We looked for the strain along [100] under uniaxial stress at which ZrTiNbN3 (Imm2) has a volume per atom of 10.774 Å³, to within 0.008 Å³, using PBE in VASP 6.6.1. Calculations could be set up at -2.25, -1.5, -0.75 and 0 % and at no other settings.

At -1.5 %, the first calculation gave 10.797 Å³.

Because stretching a crystal usually gives it more volume and the last result was too high, the next setting followed directly: -2.25 %. Its run gave 10.758 Å³. Neither -2.25 % nor -1.5 % gave a result within the tolerance, although 10.774 Å³ lay between their results and no setting exists between them. The nearer one was -2.25 %, at 10.758 Å³. Interpolating linearly gave roughly -1.94 % for the target.